# Search for the thickness of a film with (100) faces that gives Zn2CdSeS2 (I-4m2) a target minimum direct gap

The question is at which thickness of a film with (100) faces the minimum direct gap of Zn2CdSeS2 (I-4m2) reaches 2.23 eV, within 0.03 eV. Calculations with PBEsol+D3(BJ) in VASP answer it. The crystal structures had been relaxed with r2SCAN before these calculations. No runs can be made at settings other than 4, 5.9, 7.9 and 9.9 Å.

The search starts at 7.9 Å. The result is 1.78 eV.

This is below the target. A second point is needed to see the trend. It is taken at 5.9 Å and gives 1.79 eV.

The target is still ahead in the same direction. The run at 4 Å gives 2.22 eV.

The tolerance is met. The search concludes with three runs in total.

The table that follows records each run of the procedure above in its order of execution.

```
thickness (Å)  minimum direct gap (eV)
7.9                               1.78
5.9                               1.79
4                                 2.22
```